This section finds the pressure that gives NiSi2 (fluorite) a Fermi velocity of 6.292 ×10⁵ m/s, within 0.030 ×10⁵ m/s. All runs used PBEsol as implemented in FLEUR. Only 0, 4, 8, 12 and 16 GPa are available as settings for the runs.

The first run, at 0 GPa, gives 6.612 ×10⁵ m/s. An extreme setting was tried first. It gave a value that was too high, which left settings on one side only. The second run, with 4 GPa, gave 6.423 ×10⁵ m/s.

The linear estimate is 6.8 GPa. The nearest setting we can use is 8 GPa. It gives 6.281 ×10⁵ m/s. The result is close enough to 6.292 ×10⁵ m/s, so no further runs were needed.